Which biaxial strain in the (100) plane brings SiGe2Sn (P-4m2) to the set density

This search looks for the biaxial strain in the (100) plane that brings the density of SiGe2Sn (P-4m2) to 4.78 g/cm³, within 0.01 g/cm³, using PBE in VASP 6.6.1. We can run at -0.75, 0, +0.75 and +1.5 %, nothing in between.

At 0 % the result is 4.73 g/cm³.

Next run: -0.75 %, chosen because the value is too low and stretching a crystal usually lowers its density. It gives 4.78 g/cm³. Target reached within the tolerance after two runs, so no further runs are needed.